Target lattice parameter a of MgO (rock salt): scan over pressure

The question was at which pressure the lattice parameter a of MgO (rock salt) would come to 4.2149 Å, with a tolerance of 0.0020 Å. Calculations with rigid-ion Morse in LAMMPS were used to answer it. The available settings were 0, 1.5, 3, 4.5 and 6 GPa, and no runs were made at other values.

At 0 GPa, the first calculation gave 4.2402 Å.

The value at that point was too high. Since pressure usually shortens the lattice parameters, the next run used 1.5 GPa, which gave 4.2279 Å.

A straight line through the last two runs reached the target at about 3.1 GPa. The nearest available setting was 3 GPa, which gave 4.2161 Å.

This met the requirement, and no further runs were made.